Candidate search for a given maximum zone-centre phonon frequency without LO shift among crystals of space group P3m1

Which of 15 crystals of space group P3m1 has a maximum zone-centre phonon frequency without LO shift of 402 cm⁻¹, within 20 cm⁻¹? The maximum zone-centre phonon frequency without LO shift is calculated with PBE in VASP for one candidate at a time. Previously calculated volumes per atom of the candidates are as follows.

| candidate | volume per atom (Å³) |
|---|---|
| FeCuSe2 | 21.55 |
| MgCd2S3 | 25.05 |
| Ga2SbP | 25.29 |
| Zn2BeSeS2 | 19.35 |
| Zn3CdO4 | 13.47 |
| Zn2Cd4TeS5 | 25.62 |
| GaAl3N4 | 10.91 |
| Al2In4As3P3 | 25.92 |
| Hg4SeS3 | 27.93 |
| VAlC2 | 11.40 |
| CdPbSe2 | 34.77 |
| ZnBeCdS3 | 20.02 |
| TaVC | 12.53 |
| MgMnO2 | 12.95 |
| Hg2TeSe | 33.88 |

The choice relies on earlier results for crystals of space group P3m1: where the volume per atom is larger, the maximum zone-centre phonon frequency without LO shift is mostly lower.

Candidate 1, VAlC2: maximum zone-centre phonon frequency without LO shift 775 cm⁻¹.

A candidate with a larger volume per atom should bring the value down. The next one is Al2In4As3P3, whose volume per atom is 25.92 Å³, and it gives 414 cm⁻¹.

This meets the target. Result: Al2In4As3P3, 414 cm⁻¹, after two runs.